At which pressure does the band gap of ScAlGaInO6 (Cm) come to 4.904 eV, within 0.020 eV? I used mBJ calculations in VASP 6.6.1 to find out. Before the calculations, the crystal structures had been relaxed with PBE. I can only run the calculation at the following settings: 0, 2.5, 5 and 7.5 GPa.

At 0 GPa, the first run gives 4.592 eV. The first run was at an extreme setting and gave a value that was too low. Only settings on one side of it remain, so I continued with 2.5 GPa, which gives 4.711 eV.

Taking the last two runs and joining them by a straight line gives about 6.6 GPa for the target. Running 7.5 GPa, the closest available, gives 4.906 eV. This is within the tolerance, so I ended the search here.

All runs are collected in the following table in the order in which they were carried out.

| pressure (GPa) | band gap (eV) |
|---|---|
| 0 | 4.592 |
| 2.5 | 4.711 |
| 7.5 | 4.906 |